At which biaxial strain in the (001) plane does the electron–phonon coupling constant of TaC (rock salt) come to 1.090, within a tolerance of 0.007? This is established through calculations with r2SCAN using the unnamed plane-wave code. The set of permitted settings comprises -0.5, 0, +0.5 and +1 % and nothing beyond these.

An initial calculation at 0 % yields 0.976. As the value is too low and the direction of change is not yet known, a second run at +0.5 % is performed, with a result of 1.022. According to a linear estimate from the last two runs, the target lies at about +1.24 %. The calculation is carried out at +1 %, the nearest available setting, and produces 1.086. The target is thereby reached within the tolerance, and the search closes after three runs.

The runs described above are listed in the following table in the order in which they were carried out.

| strain (%) | electron–phonon coupling λ |
|---|---|
| 0 | 0.976 |
| 0.5 | 1.022 |
| 1 | 1.086 |